## SiC (zinc blende): minimum direct gap against thickness of a hydrogen-capped film with (110) faces

Exercise: at which thickness of a hydrogen-capped film with (110) faces does the minimum direct gap of SiC (zinc blende) reach 2.07 eV, within 0.04 eV? We answer this with r2SCAN calculations in VASP. The crystal structures were relaxed beforehand with PBEsol. Consider only 6.2, 9.2, 12.3 and 15.4 Å, since runs at any other setting are not possible here.

Start with 9.2 Å. The result is 2.41 eV. The result exceeds the target. With only one run the direction is unknown, so we calculate at 15.4 Å as well and obtain 2.07 eV. The tolerance is satisfied, and the search is complete.